At which biaxial strain in the (100) plane does the strain normal to the plane of PdPtSiGe (P2_1/m) come to −0.648 %, within 0.100 %? Runs with CHGNet 0.3.0 in the chgnet package were made to find out. The set of settings was fixed in advance at -1, -0.5, +0.5 and +1 %, so runs could be made at these values only.

At −0.5 %, the first run gave 0.603 %. The next setting, +0.5 %, was chosen on the side indicated by the fact that a crystal that is stretched in a plane usually gets thinner across it, as the value so far was too high. It gave −0.664 %. The result fell within the tolerance, and no further runs were needed.